Search among crystals of the CsCl type by density

Calculations with PW91 in SIESTA 5.4.2, done for one candidate at a time, are used to find which of 11 crystals of the CsCl type has a density of 8.17 g/cm³, within 0.30 g/cm³. Known values of mean atomic mass for all candidates:

```
candidate  mean atomic mass (u)
GaRu                       85.4
AlRu                       64.0
AlIr                      109.6
IrSi                      110.2
FePd                       81.1
YZn                        77.1
AlCo                       43.0
AlRh                       64.9
FeNi                       57.3
CoPt                      127.0
NbW                       138.4
```

Since earlier results for crystals of the CsCl type show a higher density mostly where the mean atomic mass is higher, the candidates are chosen with this in mind.

1. First comes NbW, whose density comes out as 13.45 g/cm³.
2. Since the result is too high, the next candidate has a lower mean atomic mass. GaRu, with 85.4 u, gives 10.10 g/cm³.
3. The last two results, joined by a straight line, point to a mean atomic mass of about 54.9 u. Taking FeNi (57.3 u), the closest remaining, gives 8.14 g/cm³.

With this crystal found, the search is complete after three runs.